An ionisation energy of 3.0 eV, within 0.1 eV, is sought among 13 films that contain indium. Candidates are calculated one after another with PBE in SIESTA. Before the calculations, all structures were relaxed with PBEsol. The band gap of every candidate is known from earlier calculations. It is listed in the following table.

```
candidate	crystal structure	film	band gap (eV)
Al2GaIn2P5(11-20)	R3m	8.0 Å	1.4
YSc2InN4(100)	I-4m2	6.9 Å	0.9
AlGaInAs3(11-20)	P3m1	8.2 Å	1.2
YSc2In2N5(010)	Immm	9.3 Å	1.4
GaInS2(100)	Pmn2_1	3.8 Å	1.2
Al2InN3(10-10)	–	8 Å, In at the surface	0.6
Ga4InAs2P3(11-20)	R3m	7.9 Å	1.2
GaInO3(0001)	R-3	14.1 Å	1.8
Y2ScInN4(010)	C2/m	5.0 Å	0.1
AlInAs2(11-20)	R3m	8.3 Å	1.2
SrIn2P2(11-20)	P6_3/mmc	4.1 Å	0.6
InCu3O2(0001)	R-3m	6.5 Å	0.9
AlGaIn2As4(010)	Cm	8.3 Å	1.2
```

In films that contain indium, the band gap and the ionisation energy mostly rise together, as earlier results show. Those with a larger band gap thus tend to have a higher ionisation energy. This guided the search.

First, AlInAs2(11-20) is tried. It gives an ionisation energy of 5.1 eV. This lies above the target. A smaller band gap is needed. Y2ScInN4(010) has 0.1 eV and gives 3.0 eV. This crystal is the one sought. The search needed two runs in total.